### Matching a target mean nearest-neighbour distance among crystals of space group Pm-3m

The question is which of the 11 crystals of space group Pm-3m reaches a mean nearest-neighbour distance of 2.11 Å within 0.04 Å. Each candidate gets its own calculation with PET-MAD-S 1.6 in UPET. Known beforehand is the mean atomic mass of every candidate:

```
candidate	mean atomic mass (u)
Y3CdN	79
Ca3GeO	42
ScZn3B	50
Mg3NF3	21
Ca3NF3	27
Be3NF3	14
Li3TlTe3	87
AlIn3N4	53
Hf4C3N	96
Cs3KCl4	72
Cu3NF3	37
```

Among crystals of space group Pm-3m, those with a higher mean atomic mass mostly have a larger mean nearest-neighbour distance. Earlier results show this. The search uses it.

First comes Y3CdN, with a mean nearest-neighbour distance of 2.60 Å. That is too high. The next candidate has a lower mean atomic mass. It is ScZn3B, at 50 u, and it gives 2.26 Å. Joining the last two results with a straight line gives a target mean atomic mass of about 37 u. Next is Cu3NF3, the closest left at 37 u. It gives 2.08 Å. This crystal matches the target. The search ends after three runs.